Calculations with CP2K at the PBEsol level were carried out candidate by candidate to find which of 15 crystals of space group Fm-3m has a formation energy of −1.2669 eV/atom within 0.0800 eV/atom. Earlier calculations provide the mean nearest-neighbour distance for every candidate, as summarized below.

```
candidate  mean nearest-neighbour distance (Å)
Ca2ZrTiO6                                 2.12
Rb2TaNbO6                                 2.18
Ba2ZrNbO6                                 2.23
Ca2MgSO6                                  1.90
K2NbBiO6                                  2.18
Ba2MgSO6                                  1.99
Mg2ZrSnO6                                 2.19
BaBiO3                                    2.36
KLaTi2O6                                  2.11
ZrNbPb2O6                                 2.21
K2TaSbO6                                  2.15
RbK2BiI6                                  3.40
Cs2TeBr6                                  2.99
K3Bi                                      3.73
Na2TaNbO6                                 2.13
```

For crystals of space group Fm-3m, earlier results indicate that the formation energy is mostly higher where the mean nearest-neighbour distance is larger. We use this to guide the choice.

For the first candidate, K2NbBiO6, the calculation gives −1.8402 eV/atom. With the result below the target, we turned to Ba2ZrNbO6, whose mean nearest-neighbour distance of 2.23 Å is larger, and found −3.1580 eV/atom. The value for Ba2ZrNbO6 departs further from the target, against the expected trend, so the mean nearest-neighbour distance is evidently not the only factor. Since the result falls short of the target, we moved to a larger mean nearest-neighbour distance and calculated K3Bi (3.73 Å), obtaining −0.3717 eV/atom. On a linear estimate from the two most recent results, the target corresponds to a mean nearest-neighbour distance near 3.25 Å. The closest remaining candidate is RbK2BiI6, at 3.40 Å. Its result is −1.1507 eV/atom. Being too high, this led us to a candidate with a smaller mean nearest-neighbour distance, namely Cs2TeBr6 (2.99 Å), for which the calculation gives −1.2808 eV/atom. With this result, the search has found the crystal it was looking for, after five runs.